Screening crystals that contain lead for a chosen minimum direct gap

In this exercise, the minimum direct gap of 12 crystals that contain lead is calculated candidate by candidate with AM05 in SIESTA 5.4.2, until one is found at 2.0 eV within 0.1 eV. The geometries were not optimized anew: they had been relaxed beforehand with PBE. We have at our disposal the mean atomic mass of each candidate, listed in the table below.

```
candidate	mean atomic mass (u)
Si5PbN8 (Pm)	32.8
HfTiPb2O6 (P4mm)	73.7
NbInPb2O6 (Amm2)	71.8
SnPb2O4 (P4_2/mbc)	85.3
ZrSnPb2O6 (P4/mmm)	72.0
Pb5SeS4 (Immm)	124.3
Cs2GePbI6 (P4/mmm)	130.7
TiAl2PbO6 (I-42m)	40.5
ZrHfPb2O6 (P4/mmm)	78.0
MgPbSeS (Pmm2)	85.6
PbZrO3 (Pnma)	69.3
Cs2PbO3 (Cmc2_1)	86.8
```

The choice is guided by a tendency seen in earlier results for crystals that contain lead: a higher mean atomic mass mostly goes with a smaller minimum direct gap.

The first candidate is Cs2PbO3. Its minimum direct gap comes out as 1.4 eV.

This is too low, so a crystal with a lower mean atomic mass is taken next: PbZrO3, with a mean atomic mass of 69.3 u. It gives 2.6 eV.

Assuming a straight-line relation between the last two results, we arrive at a mean atomic mass of about 78.0 u. Taking ZrHfPb2O6, at 78.0 u the nearest remaining, we find 2.3 eV.

A linear estimate from the last two results places the target near a mean atomic mass of 86.7 u. The closest remaining candidate is MgPbSeS, with 85.6 u. It yields 0.5 eV.

As the result is too low, we proceed to SnPb2O4, whose mean atomic mass of 85.3 u is lower. The calculation gives 2.0 eV.

This meets the requirement, and the search is complete after five runs.